Search over share of O replaced by Se for a wanted refractive index at 589 nm of MgO (rock salt)

The aim was to find the share of O replaced by Se at which the refractive index at 589 nm of MgO (rock salt) reached 2.491, within 0.040. Calculations with r2SCAN in VASP were used to answer this. The set of settings at which runs could be made was restricted to 0, 25, 75 and 100 %.

A first calculation was made at 25 %. The result was 1.996. The value was below the target. Since one run gave no direction, a second run followed at 100 %, giving 2.567.

Since the target fell between the values at 25 % and 100 %, 75 % was chosen next. It gave 2.471. This value was accepted as within the tolerance, which ended the search. By interpolation, 2.491 exactly would lie at about 80.2 %.